### Selecting from crystals that contain sulfur by band gap

Using GPAW with r2SCAN+D3(BJ), the workflow calculates the band gap of 14 crystals that contain sulfur one by one until it finds a value of 3.0 eV, within 0.1 eV. Before these calculations, the crystal structures had been relaxed with a different method, PBE+D3(BJ). For all candidates the mean atomic mass is known in advance, as the following table shows.

| candidate | structure | mean atomic mass (u) |
|---|---|---|
| CuS2 | Pnnm | 42.56 |
| GaS | P6_3mc | 50.89 |
| GaIn5Se5S | P3m1 | 89.23 |
| GeS2 | Ibam | 45.58 |
| SiS2 | Ibam | 30.74 |
| Al2In4Se3S3 | Cm | 70.53 |
| HgPbS2 | R3m | 117.98 |
| Ga8Te4Se3S | P3m1 | 83.57 |
| Ga2TeS | P-6m2 | 74.78 |
| InS | P-6m2 | 73.44 |
| SnS2 | I-42d | 60.94 |
| SiSeS | Pbcm | 46.37 |
| Ge2Se3S | Cm | 69.04 |
| Ga8Te3Se3S2 | Pm | 77.60 |

Since, among crystals that contain sulfur, the band gap has mostly been smaller where the mean atomic mass is higher, the workflow takes this into account when choosing the next candidate.

1. Starting the search, CuS2 is calculated first and gives 0.0 eV.
2. The result falls short of the target, so the search moves to SiS2, whose mean atomic mass of 30.74 u is lower. It gives 3.0 eV.

This crystal satisfies the target within the tolerance, which ends the search after two runs.